For Si4GeSn (Imm2), we seek the biaxial strain in the (001) plane at which the mean nearest-neighbour distance comes to 2.4356 Å within 0.0008 Å, using PBEsol calculations in VASP. Calculations are available only at 0, +0.5, +1 and +1.5 %, so the answer must be chosen from these settings.

Starting at 0 % gives 2.4205 Å.

The value so far is too low. Since stretching a crystal usually moves its atoms apart, the next run uses +1 %, which gives 2.4308 Å.

A straight line through the two latest results gives about +1.47 % for the target. The nearest available setting, +1.5 %, yields 2.4359 Å.

The result is within the tolerance, which ends the search after three runs.